Target: a shear modulus of 59.6 GPa, within 3.0 GPa. The candidates are 10 crystals that contain aluminium. Their shear modulus is calculated one by one with SevenNet-l3i5 in SevenNet. Each candidate already has a calculated formation energy. The values are as follows.

| candidate | structure | formation energy (eV/atom) |
|---|---|---|
| Ti4TaAlGa4 | C2/m | -0.43 |
| MgSc3ZnAlO8 | R3m | -2.99 |
| Ti4Cr2AlSn | R-3m | -0.21 |
| AlCoCu | half-Heusler | 0.09 |
| Y3Sc2AlN6 | P2/m | -1.59 |
| LaAlGe | I4_1md | -0.73 |
| AlInBiP | P3m1 | -0.10 |
| YAlO3 | cubic perovskite | -3.19 |
| Ta5AlSiC3 | R3m | -0.59 |
| Al2Ga2InSb5 | C2 | -0.14 |

The candidates are crystals that contain aluminium. For such crystals that contain aluminium, earlier results link a higher formation energy with a lower shear modulus in most cases. The choice relies on this link.

The opening candidate is AlCoCu, with a result of 17.4 GPa.

The result is below the target. So a crystal with a lower formation energy comes next: Y3Sc2AlN6, at -1.59 eV/atom. It yields 100.5 GPa.

A linear estimate from the last two results points to a formation energy near -0.76 eV/atom. The closest candidate left is LaAlGe, with -0.73 eV/atom. Its result is 34.3 GPa.

In total, three runs were made. None produced the wanted crystal. Judging by the results and the guiding rule, the formation energy sought lies between -1.59 eV/atom and -0.73 eV/atom. No remaining candidate has a formation energy in that span. The closest value, 34.3 GPa, belongs to LaAlGe.